At which biaxial strain in the (0001) plane does the volume per atom of SiSe2 (CdI2 type) come to 20.93 Å³, within 0.03 Å³? We answer this with LDA calculations in Quantum ESPRESSO. Only the following settings can be computed: 0, +0.75, +1.5 and +2.25 %.

The first run is at 0 %. It gives 20.56 Å³. The value so far is too low. We know that stretching a crystal usually gives it more volume. The next setting is therefore +0.75 %. It gives 20.75 Å³.

The linear estimate from the last two runs is about +1.46 %. We run the nearest setting, +1.5 %. The result is 20.93 Å³. The result is close enough to 20.93 Å³. No further run is needed.